One candidate at a time, the volume per atom of 9 crystals of space group I4/mmm is calculated with HSE06 in the unnamed code until one lies within 0.07 Å³ of 13.38 Å³. The following table gives the mean atomic mass of each candidate, which is already known.

| candidate | mean atomic mass (u) |
|---|---|
| Sc2InN3 | 41.1 |
| HfNi2Si2 | 70.4 |
| WSi2 | 80.0 |
| Bi2SeO2 | 105.8 |
| TaNi2Si2 | 70.9 |
| Lu2CuO4 | 68.2 |
| NbNi2Si2 | 53.3 |
| Sc2CuO4 | 31.1 |
| ZrNi2Si2 | 53.0 |

In earlier results for crystals of space group I4/mmm, the volume per atom is mostly larger where the mean atomic mass is higher. This is used to choose the next candidate.

The search opens with Sc2InN3, which gives 11.73 Å³.

Since the result is below the target, the next candidate has a higher mean atomic mass. The choice is NbNi2Si2 (53.3 u), which gives 12.66 Å³.

Linear estimation from the last two results suggests a mean atomic mass of about 62.7 u. With 68.2 u, Lu2CuO4 is the nearest candidate left. It yields 11.81 Å³.

With Lu2CuO4, the result moves away from the target, so the mean atomic mass cannot be all that matters. The search proceeds. Since the result is below the target, the next candidate has a higher mean atomic mass. The choice is WSi2 (80.0 u), which gives 13.36 Å³.

That value lies close enough to 13.38 Å³, and this crystal ends the search after four runs.